Calculations with SIESTA at the WC level are applied to 9 crystals of space group Cm, one at a time, to find a crystal whose minimum direct gap is 1.22 eV within 0.07 eV.

For all candidates the mean atomic mass is available in advance, as the following table shows.

```
candidate,mean atomic mass (u)
Zr2HfTiO8,44.73
Al2GaInO6,33.45
Ga4As3F3,56.07
Al2Ga3Sb3As2,77.83
AlGa7As5P3,61.41
Ga5InN6,45.62
Mg3CdO4,31.17
Ga4N3F3,37.79
Ga4P3F3,42.88
```

Since earlier results for crystals of space group Cm show that those with a higher mean atomic mass mostly have a smaller minimum direct gap, the mean atomic mass of each candidate offered a guide to where its minimum direct gap would lie.

The first candidate is Ga4As3F3, whose minimum direct gap comes out as 0.67 eV. The value lies below the target, which points to a candidate whose mean atomic mass is lower. For Ga5InN6, with 45.62 u, the result is 1.23 eV. As this result meets the target within the tolerance, this crystal is the one being looked for, and the search was complete after two runs.